From 13 crystals that contain selenium, a crystal with a minimum direct gap of 1.5 eV, within 0.1 eV, was sought. Each candidate was calculated individually with GLLB-SC in GPAW 26.7.0. Structural relaxation had been carried out beforehand with r2SCAN, and those structures were used without change. Known values of the mean atomic mass for all candidates were as follows.

```
candidate	mean atomic mass (u)
Hf2Ti2SeS7 (Cm)	63.01
ZnCd3Se4 (P3m1)	89.81
Mg2Cd3Hg3Se8 (P222)	101.21
Ge4SnTe4Se (Cm)	99.86
Cd5HgSeS5 (Cm)	83.49
Sn4Se3S5 (R3m)	72.67
MgCdSe2 (P3m1)	73.66
ZnHgSeS (P3m1)	94.25
K6ZnSe4 (P6_3mc)	55.99
Cu2Se (Pn-3m)	68.69
Ga2Se3 (I4_1md)	75.27
Pb2SeS (R-3m)	131.36
HfSnTe2Se2 (C2)	118.39
```

Candidates were selected using the trend found earlier for crystals that contain selenium: a higher mean atomic mass mostly came with a smaller minimum direct gap.

The first candidate was Ge4SnTe4Se, for which the minimum direct gap came out as 0.8 eV. The result was too low, so a crystal with a lower mean atomic mass was chosen next: ZnCd3Se4, with a mean atomic mass of 89.81 u. It gave 1.5 eV. This value agreed with the target of 1.5 eV within the tolerance, and the crystal was taken as the one sought.